**Density as the selection criterion among crystals of two elements**

This search looked for a density of 6.69 g/cm³, within 0.20 g/cm³, among 14 crystals of two elements. The density was computed candidate by candidate with PBEsol+D4 in the unnamed plane-wave code.

For all candidates, the mean atomic mass was known beforehand:

| candidate | structure | mean atomic mass (u) |
|---|---|---|
| ZnS | zinc blende | 48.7 |
| SnO2 | rutile | 50.2 |
| CdS | zinc blende | 72.2 |
| NaCl | rock salt | 29.2 |
| SnTe | rock salt | 123.2 |
| NaBi | P4/mmm | 116.0 |
| ScAl3 | Cu3Au type | 31.5 |
| TlBr | CsCl type | 142.1 |
| BAs | zinc blende | 42.9 |
| Ti3Al | Fm-3m | 42.6 |
| CuI | zinc blende | 95.2 |
| LaS | rock salt | 85.5 |
| YSb | rock salt | 105.3 |
| PbTe | rock salt | 167.4 |

The search drew on earlier results for crystals of two elements, in which a higher mean atomic mass mostly coincided with a higher density.

For PbTe, the first candidate, the result was 8.52 g/cm³. Since the value exceeded the target, SnTe was chosen for its lower mean atomic mass of 123.2 u. Its result was 6.76 g/cm³. It matched 6.69 g/cm³ within the tolerance, which identified it as the crystal looked for. The search took two runs.